The task for CeO2 (fluorite) is to find the biaxial strain in the (001) plane that brings its mean nearest-neighbour distance to 2.3452 Å, within 0.0020 Å, using PBEsol calculations in VASP. Available settings for the runs: -1.5, -0.75, 0, +0.75 and +1.5 %, and no others.

At 0 %, the first calculation returns 2.3373 Å. Result too low at this point. It is known that stretching a crystal usually moves its atoms apart. Following that, +1.5 % was tried and gave 2.3539 Å. From the last two runs, a linear estimate gives roughly +0.71 %. The closest setting that can be run is +0.75 %, and it yields 2.3455 Å. Close enough to 2.3452 Å. Done after three runs.